At which strain along [100] under uniaxial stress does the volume per atom of Si5GeSn2 (Cm) hit 23.45 Å³, within 0.02 Å³? We find out by running PBEsol calculations in GPAW. The choice is restricted to the settings we can actually run, which are -2, -1, 0, +1 and +2 %.

We start at +1 % and get 23.67 Å³. So far the result is too high. We know that stretching a crystal usually gives it more volume, so that points to 0 % as the next setting. It gives 23.56 Å³.

A linear estimate from the last two points puts the target near -1.0 %, so we run the closest setting, -1 %, and get 23.46 Å³. Good enough: it is inside the tolerance band around 23.45 Å³, so no further runs are needed.